Setting the volume per atom of LuH2 (fluorite) by variation of biaxial strain in the (001) plane

Target: volume per atom of LuH2 (fluorite) equal to 10.244 Å³, within 0.020 Å³. The biaxial strain in the (001) plane needed is found from r2SCAN calculations in GPAW. Only the settings -3, -2, -1 and 0 % are available for calculation.

The first run is made at 0 %. Result: 10.356 Å³. Because stretching a crystal usually gives it more volume, and the value obtained so far is too high, the search was moved to -2 %. This run gave 10.126 Å³. The linear estimate is about -1.0 %. Nearest setting: -1 %. Result: 10.241 Å³. The result lies within the tolerance of the target, so the search was ended after three runs.